The aim is to find, among 11 crystals of space group P2_1/c that contain oxygen, one with a formation energy of -2.106 eV/atom, to within 0.050 eV/atom. Candidates are calculated one after another with MACE-MPA-0+D3(BJ), using MACE. For each candidate, the mean nearest-neighbour distance is already available from earlier work. The table lists them.

| candidate | mean nearest-neighbour distance (Å) |
|---|---|
| TiGeO4 | 1.9100 |
| TaNO | 2.0308 |
| Y2ZrCdO6 | 2.1554 |
| La2ScInO6 | 2.1740 |
| Y2MgZrO6 | 2.1086 |
| ZrGeO4 | 1.9366 |
| HfGeO4 | 1.9292 |
| NaTeHO4 | 1.6340 |
| BaCaO4 | 1.8122 |
| ScTaPb2O6 | 2.1337 |
| Y2ZrHgO6 | 2.1192 |

Earlier results for crystals of space group P2_1/c that contain oxygen show that those with a larger mean nearest-neighbour distance mostly have a lower formation energy. This guides the choice of the next candidate.

We start with La2ScInO6. Its formation energy comes out as -3.283 eV/atom.

That is below the target, so the next candidate has a smaller mean nearest-neighbour distance: BaCaO4, at 1.8122 Å. It gives -2.134 eV/atom.

That matches the target -2.106 eV/atom within the tolerance, and the search ends after two runs.